Searching among crystals that contain aluminium for a prescribed Young's modulus

Which of 12 crystals that contain aluminium has a Young's modulus of 83.34 GPa, within 10.00 GPa? Calculations with SevenNet-l3i5 in SevenNet 0.13.0 answer this, one candidate at a time. Earlier calculations provide the formation energy for every candidate, as collected below.

```
candidate	formation energy (eV/atom)
Y2ScAlO6 (R-3)	-3.36
Al3In5P4N4 (Cm)	-0.22
Al5CoCu (Cm)	-0.30
KZr2AlO6 (Amm2)	-2.79
GaAlP2 (P-4m2)	-0.54
YAlO3 (cubic perovskite)	-3.19
MgAl4CdO8 (F-43m)	-2.69
Sc5Al2N7 (C2/m)	-1.68
MgSc3ZnAlO8 (R3m)	-2.99
AlGa2InSb2As2 (Cm)	-0.24
YAlGa2N4 (P-42m)	-0.82
CaLiAlCu (F-43m)	-0.08
```

Earlier results for crystals that contain aluminium show that those with a higher formation energy mostly have a lower Young's modulus. This guides the choice among the candidates.

1. The search starts with MgSc3ZnAlO8, and the result is 185.31 GPa.
2. To bring the result down, a crystal with a higher formation energy is chosen, namely Sc5Al2N7 at -1.68 eV/atom, and it yields 331.89 GPa.
3. That Sc5Al2N7 moves the result away from the target runs against the rule of thumb and indicates that more than the formation energy is involved. The search continues from here. As the last result is too high, we move to Al3In5P4N4, whose formation energy is higher at -0.22 eV/atom, and obtain 80.02 GPa.

The value lies within the tolerance, so this is the crystal the search was meant to find.